Target: a longitudinal speed of sound of 4.773 km/s for InP (zinc blende), give or take 0.030 km/s. The setting to find is the pressure. Calculations are done with PET-OMAD-S in UPET. The available settings are 0, 2, 4 and 6 GPa. There are no runs at any other setting.

We start at 0 GPa. That gives 4.709 km/s.
We started at one end of the settings and landed too low. So the search continues on the only side left, with 2 GPa, giving 4.872 km/s.
So the target of 4.773 km/s is bracketed by the neighbours 0 GPa and 2 GPa, yet both fall outside the tolerance. That ends the search with no setting found. 0 GPa is closest, giving 4.709 km/s. On a straight line between the two, the target would sit at about 0.8 GPa.